Target: a density of 6.765 g/cm³ for LuScO3 (R3m), within 0.008 g/cm³. Variable: strain along [0001] under uniaxial stress. Method: PET-OMat-S in UPET. The available settings are restricted to -1.5, 0, +1.5 and +3 %.

Run 1 is made at +1.5 %. Result: 6.670 g/cm³. With the result too low, the search turns to the side indicated by physics: stretching a crystal usually lowers its density. Accordingly, 0 % is run next and returns 6.720 g/cm³.

The last two runs define a straight line that meets the target at about −1.4 %. At −1.5 %, the nearest setting available, the result is 6.767 g/cm³. This is within the tolerance of the target, and the search stops after three runs.